For RbKAl2Ge2O8 (P3), find the biaxial strain in the (0001) plane at which the density comes to 3.232 g/cm³ within 0.008 g/cm³. Each run is a calculation with PBE in VASP. Results can be obtained for 0, +1, +2 and +3 %, and for no other settings.

The first run, at 0 %, gives 3.283 g/cm³. Next step: +1 %, chosen because the value is too high and stretching a crystal usually lowers its density. This run gives 3.230 g/cm³. Since this lies within the tolerance of the target value, no further runs are needed. Exactly 3.232 g/cm³ would lie near +0.96 %, interpolated between the runs.